**The effective electron mass of crystals of space group P3m1 and the search for a target value**

An effective electron mass of 0.38 mₑ is wanted, within 0.01 mₑ. The candidates are 14 crystals of space group P3m1. Each is calculated in turn, with optB88-vdW in SIESTA 5.4.2. Earlier calculations give the following values of minimum direct gap for the candidates.

```
candidate   minimum direct gap (eV)
HgPbS2                          1.1
Ga3InB2N6                       1.0
YScAlN3                         1.6
AlGa2AsP2                       1.1
Zn6Te2Se3S                      0.4
YAlN2                           2.6
Sb2Te2ICl                       0.6
Ca3SnI8                         2.4
Bi2Te2ICl                       1.0
MgCdTe2                         1.3
Mg2Cd2TeS3                      0.3
SnPb3I8                         2.1
AlGaInP3                        0.8
ZnBeS2                          3.3
```

Earlier results are available for crystals of space group P3m1. They show that those with a larger minimum direct gap mostly have a larger effective electron mass, and the candidates are chosen accordingly.

The first choice is HgPbS2, with a result of 0.24 mₑ.

Too low a value is found. Next comes SnPb3I8, whose minimum direct gap is larger, at 2.1 eV. The result is 0.38 mₑ.

This crystal meets the requirement. The search is finished after two runs.